Films that contain antimony screened by ionisation energy

We have 10 films that contain antimony to choose from. We want one with an ionisation energy of 5.2 eV, give or take 0.1 eV. Each candidate is calculated in turn with PBE in VASP 6.6.1.

Here is the mean nearest-neighbour distance of each candidate, as found in earlier calculations.

```
candidate,crystal structure,film,mean nearest-neighbour distance (Å)
Sn2SbCl(11-20),R-3m,9.0 Å,2.87
AlBSbAs(11-20),R3m,3.9 Å,2.19
Al5Ga5In5Sb6As9(010),–,"10 Å, Sb at the surface",2.54
Li2NbSbO6(11-20),R-3,10.4 Å,1.94
GdYSb2(11-20),R-3m,4.4 Å,2.99
Al3Ga2Sb3As2(010),Cm,8.5 Å,2.56
Al2In3Sb3As2(100),Imm2,8.9 Å,2.66
BiSb(010),P2_1/m,6.7 Å,2.88
AlGa2Sb2As(100),Imm2,4.3 Å,2.55
Al6Sb2AsP3(100),C2,12.3 Å,2.43
```

Earlier results give us a rule of thumb for films that contain antimony. When the mean nearest-neighbour distance is larger, the ionisation energy is mostly lower. This guides which candidate we try.

1. We begin with Al2In3Sb3As2(100) and get 4.7 eV.
2. The result is too low. We move to a smaller mean nearest-neighbour distance and take Al6Sb2AsP3(100) (2.43 Å). It gives 5.2 eV.

That is close enough to 5.2 eV. This crystal is the one we wanted.